**Control of formation energy in MgPb4Te2Se3 (Cm) by share of Pb replaced by Sn**

The aim is to find the share of Pb replaced by Sn at which MgPb4Te2Se3 (Cm) has a formation energy of -0.6040 eV/atom, within 0.0050 eV/atom. The formation energy is calculated with SevenNet-0 in SevenNet. Calculations are available only at 0, 25, 50, 75 and 100 %.

We start at 100 %, which gives -0.5027 eV/atom. The value from the first run, at the end of the range, is too high. The search therefore continues on the one remaining side with 75 %, which yields -0.5302 eV/atom. A linear estimate from the last two runs places the target near 8 %. The closest setting that can be run is 0 %, and it gives -0.6043 eV/atom. The result lies within the tolerance, so the search stops here.